To find which of 10 sulfur-doped crystals reached a substitution energy of 4.6 eV, within 0.2 eV, candidates were calculated singly with r2SCAN in the unnamed plane-wave code. Below are the candidates together with their distance to the site's neighbours, as found in earlier calculations.

<table>
<tr><th>candidate</th><th>crystal structure</th><th>defect</th><th>mean distance to neighbours (Å)</th></tr>
<tr><td>LiNbO3</td><td>R-3</td><td>S-doped, cell of 40 atoms</td><td>2.400</td></tr>
<tr><td>In3Sb2P</td><td>P3m1</td><td>S-doped, cell of 24 atoms</td><td>2.689</td></tr>
<tr><td>Hf3TiC2N2</td><td>P4mm</td><td>S-doped, cell of 32 atoms</td><td>2.470</td></tr>
<tr><td>SrSiO3</td><td>cubic perovskite</td><td>S-doped, cell of 40 atoms</td><td>2.262</td></tr>
<tr><td>BaCu4As2</td><td>R-3m</td><td>S-doped, cell of 28 atoms</td><td>2.688</td></tr>
<tr><td>Ta2WMoC4</td><td>Amm2</td><td>S-doped, cell of 24 atoms</td><td>2.360</td></tr>
<tr><td>Ba2LaNbO6</td><td>C2/m</td><td>S-doped, cell of 40 atoms</td><td>2.492</td></tr>
<tr><td>Sr3V2O8</td><td>R-3m</td><td>S-doped, cell of 52 atoms</td><td>2.141</td></tr>
<tr><td>Ba2MgP2</td><td>Ibam</td><td>S-doped, cell of 30 atoms</td><td>2.619</td></tr>
<tr><td>LiTaO3</td><td>R3c</td><td>S-doped, cell of 40 atoms</td><td>2.348</td></tr>
</table>

For sulfur-doped crystals, earlier results suggested that a larger distance to the site's neighbours usually meant a lower substitution energy, so the search followed that lead.

The search began with S-doped In3Sb2P, which gave -0.3 eV. That was too low, so the next candidate had a smaller distance to the site's neighbours: S-doped LiTaO3, with 2.348 Å. It gave 4.5 eV. That was close enough to 4.6 eV, so this crystal was the one the search had been looking for. It took two runs.